Finding the thickness of a film with (11-20) faces at which MgZnO2 (R-3m) reaches a set electron affinity

The aim is the thickness of a film with (11-20) faces at which the electron affinity of MgZnO2 (R-3m) comes to 3.80 eV, within 0.01 eV. The runs use PBEsol in VASP. Calculations are available only at 4.5, 6, 7.5 and 9 Å.

Starting at 4.5 Å, the value is 4.05 eV.

Starting from an end of the range gave a value that was too high. All remaining settings lie on one side, and 7.5 Å is next. The result is 3.80 eV. This is within the tolerance, so the search ends.